**Finding the thickness of a film with (111) faces that gives SrF2 (fluorite) a desired minimum direct gap**

Here the question is at which thickness of a film with (111) faces the minimum direct gap of SrF2 (fluorite) comes to 8.305 eV (within 0.005 eV). Calculations with HSEsol in VASP 6.6.1 provide the answer. The geometries used throughout were relaxed beforehand with PBEsol, a different method from the one used for the properties. Runs are available at 6.7, 10, 13.3 and 16.6 Å and at no other settings.

At 13.3 Å, the starting point, the result is 8.384 eV. Since the result is too high and one run alone does not show the direction, a second run followed at 6.7 Å. It yields 8.308 eV. That result lies within the tolerance, and no further runs were needed. The search took two runs in total.